Locating a crystal with a specified bulk modulus among crystals that contain indium

Which of the 11 crystals that contain indium has a bulk modulus of 174.63 GPa, to within 1.00 GPa? The bulk modulus is calculated for one candidate at a time with PBE in VASP. The formation energy of each candidate is known from earlier calculations and is listed below.

| candidate | formation energy (eV/atom) |
|---|---|
| Al2In2Sb2AsP (Pm) | −0.19 |
| ZnIn4HgS8 (F-43m) | −0.52 |
| YSc2InN4 (I4/mmm) | −1.23 |
| In2SbP (P3m1) | −0.11 |
| In3I2Br (P-6m2) | −0.61 |
| In4As3P (Pmm2) | −0.23 |
| GaIn4As5 (Imm2) | −0.25 |
| GaInSe2 (P4/mmm) | −0.39 |
| AlInSbAs (Pm) | −0.21 |
| AlInBiAs (R3m) | −0.12 |
| In5Sb3As2 (I-4m2) | −0.15 |

For crystals that contain indium, earlier calculations indicate that a lower bulk modulus mostly accompanies a higher formation energy. The candidates are ranked accordingly. We begin with AlInBiAs, which gives 42.85 GPa. The result lies below the target. We therefore move to a lower formation energy and try YSc2InN4 (−1.23 eV/atom), which gives 174.75 GPa. As this falls within the tolerance, the search ends with this crystal after two runs.